Among 12 films that contain oxygen, we look for one with an ionisation energy of 5.743 eV, within 0.200 eV. The ionisation energy is calculated with PBEsol using the unnamed plane-wave code, for one candidate after another.

We begin with what is already known. Earlier calculations provide the band gap for every candidate, and these values are collected here.

<table>
<tr><th>candidate</th><th>crystal structure</th><th>film</th><th>band gap (eV)</th></tr>
<tr><td>CdSnO3(11-20)</td><td>R3c</td><td>5.5 Å</td><td>0.990</td></tr>
<tr><td>MgO(001)</td><td>rock salt</td><td>12.6 Å</td><td>3.709</td></tr>
<tr><td>Ba3ZnN2O(110)</td><td>P4/mmm</td><td>14.4 Å</td><td>0.284</td></tr>
<tr><td>Sr2Ca2BiSbO(100)</td><td>I4mm</td><td>4.8 Å</td><td>0.594</td></tr>
<tr><td>Mg2Zn3CdO6(10-10)</td><td>P31m</td><td>14.9 Å</td><td>1.425</td></tr>
<tr><td>InCuO2(11-20)</td><td>R-3m</td><td>6.6 Å</td><td>0.374</td></tr>
<tr><td>Sr2MgB2O6(100)</td><td>C2/m</td><td>3.9 Å</td><td>2.739</td></tr>
<tr><td>ZnMoO4(001)</td><td>P2/c</td><td>4.9 Å</td><td>3.239</td></tr>
<tr><td>Sc2TiSiO7(010)</td><td>Cm</td><td>13.0 Å</td><td>3.840</td></tr>
<tr><td>ScZnAlO4(11-20)</td><td>R3m</td><td>4.8 Å</td><td>2.897</td></tr>
<tr><td>YNbO4(100)</td><td>P2_1</td><td>10.2 Å</td><td>2.756</td></tr>
<tr><td>CaWO4(101)</td><td>I4_1/a</td><td>4.7 Å</td><td>5.035</td></tr>
</table>

Since earlier results for films that contain oxygen show that a larger band gap mostly goes with a higher ionisation energy, we can use the band gap to guide the choice.

For the first candidate, YNbO4(100), the ionisation energy is 6.823 eV. This is too high, so a crystal with a smaller band gap comes next: Mg2Zn3CdO6(10-10), with 1.425 eV. It gives 5.739 eV. This crystal therefore meets the target, and the search stops after two runs.